The aim is to find the strain along [100] under uniaxial stress at which MgZnCu (Imma) has a density of 5.94 g/cm³, to within 0.01 g/cm³. The runs use LDA in GPAW. We can only run the calculations at 0, +1.2, +2.4 and +3.6 %.

First setting: +3.6 %. Result: 5.92 g/cm³. Our value is too low, and stretching a crystal usually lowers its density. The search therefore moves to +1.2 %, where we get 5.99 g/cm³.

Following a straight line through the two latest results, the target should lie near +2.9 %. The run at +2.4 %, the nearest setting, gives 5.95 g/cm³. That is within the tolerance, and the search ends after three runs.